The aim of this search is the pressure that brings the density of GaSe (R3m) to 5.460 g/cm³ within 0.030 g/cm³. All runs use r2SCAN+D3(BJ) in VASP. I have set up calculations at 0, 1.5, 3 and 4.5 GPa only. Settings between these values are not possible.

My first calculation was at 0 GPa. The result is 5.038 g/cm³. The value so far was too low. Since pressure raises the density, I moved to 1.5 GPa, on the side this points to, and obtained 5.273 g/cm³. On a linear estimate through the last two runs, the target lies at about 2.7 GPa. I used 3 GPa, the nearest available, and obtained 5.446 g/cm³. With that, the target of 5.460 g/cm³ is met within the tolerance, after three runs in total.

For reference, here are the runs from this report in the order in which I carried them out.

```
pressure (GPa)  density (g/cm³)
0                         5.038
1.5                       5.273
3                         5.446
```